Finding the right band gap among crystals that contain tin

Here the search runs over 10 crystals that contain tin: the aim is a band gap of 0.683 eV, within 0.060 eV, and each candidate is calculated on its own with PW91 in PySCF. The structures used here come from an earlier relaxation with PBE, a different method from the one used for the values.

The candidates and their known values of mean atomic mass are these:

```
candidate	structure	mean atomic mass (u)
PtSn4	Ccce	134.0
Cs2Sn2Br3Cl3	P-4m2	84.9
TiSnPb2O6	P4/mmm	67.7
SnC	P6_3mc	65.4
Sn5Te4S	I4/mmm	113.6
BaAg2SnSe4	I222	98.5
Sn6Te3Se2S	C2/m	107.1
EuSnSbN	P3m1	101.6
SnPbTe2	P4/mmm	145.3
Cs2Sn2Br3Cl3	P4mm	84.9
```

The choice is guided by what earlier results show for crystals that contain tin: those with a higher mean atomic mass mostly have a smaller band gap. For SnPbTe2, the first crystal calculated, the band gap is 0.149 eV. Too low, so we turn to a lower mean atomic mass, choosing PtSn4 (134.0 u), which gives 0.000 eV. PtSn4 goes the wrong way, which shows that the mean atomic mass alone does not decide the outcome. The search continues. To bring the value up, the next choice has a lower mean atomic mass: Sn6Te3Se2S, at 107.1 u, giving 0.000 eV. Since the value is below the target, a crystal with a lower mean atomic mass comes next. Cs2Sn2Br3Cl3 (P-4m2), whose mean atomic mass is 84.9 u, yields 0.738 eV. This crystal is the one the search set out to find.